The goal here is to find the biaxial strain in its plane at which HfS2 (single layer) has a mean nearest-neighbour distance of 2.564 Å, within 0.001 Å. We answer this with PBE, using VASP 6.6.1. The runs can only be made at the following settings: 0, +0.75, +1.5 and +2.25 %.

The search begins with a run at 0 %, which gives 2.552 Å.

To correct a value that is too low, we use the fact that stretching a crystal usually moves its atoms apart. This leads to +1.5 %, and the run gives 2.564 Å. With this result close enough to 2.564 Å, the search ends after two runs.